## Worked solution: a target density among crystals that contain indium

Here I look among 12 crystals that contain indium for one with a density of 3.56 g/cm³ within 0.10 g/cm³, calculating each candidate in turn with PBE+D3(BJ) in GPAW. Known in advance is the mean atomic mass of each candidate, as follows.

```
candidate             mean atomic mass (u)
InB5N6 (R32)                         21.08
GaIn3Se4 (P3m1)                      91.26
GaInSeS (P3m1)                       73.89
AlGaInAs3 (P3m1)                     72.72
GaIn2SbAs2 (P3m1)                    95.16
InSbTe2Se (Cm)                      114.15
AlInS3 (Cm)                          47.60
GaIn5Se5S (P3m1)                     89.23
Al2Ga9InSe3S9 (P31m)                 55.07
In2Sb2Te3Se3 (Cm)                   109.29
GaIn3Se4 (Pm)                        91.26
Al2GaIn9Se12 (P31m)                  87.70
```

I choose using a trend from earlier results for crystals that contain indium: where the mean atomic mass is higher, the density is mostly higher as well.

I begin with GaIn5Se5S and get a density of 5.34 g/cm³. The value is too high, so the next candidate is AlInS3, with a lower mean atomic mass of 47.60 u. It yields 3.82 g/cm³. The result is above the target. Next I try InB5N6, whose mean atomic mass is lower (21.08 u), and obtain 3.51 g/cm³. This is the crystal I was looking for, found after three runs.